### Which of the crystals of space group Cmcm that contain oxygen has the wanted minimum direct gap

I was looking for one among 8 crystals of space group Cmcm that contain oxygen with a minimum direct gap of 3.693 eV, to within 0.040 eV. Each candidate was calculated in turn in the unnamed code using r2SCAN+D3(BJ).

Earlier calculations had given the mean nearest-neighbour distance for every candidate, listed below.

```
candidate  mean nearest-neighbour distance (Å)
BaPIO2                                    2.33
BaScIO2                                   2.46
BaLuIO2                                   2.53
BaBiClO2                                  2.50
SrO2                                      1.83
BaInIO2                                   2.45
AgCNO                                     1.43
BaBiIO2                                   2.57
```

Earlier results for crystals of space group Cmcm that contain oxygen showed that those with a larger mean nearest-neighbour distance mostly had a larger minimum direct gap, so I used that to guide the choice.

I started with AgCNO, which gave 2.583 eV.

The result fell short, so the next pick was BaPIO2, which has a larger mean nearest-neighbour distance (2.33 Å). That gave 2.215 eV.

The step to BaPIO2 led away from the target, against expectation, so the mean nearest-neighbour distance did not tell the whole story. The search continued. Since the value was too low, I went for BaBiIO2, with a larger mean nearest-neighbour distance of 2.57 Å. It came out at 3.670 eV.

Since that was close enough to 3.693 eV, this crystal was the one sought.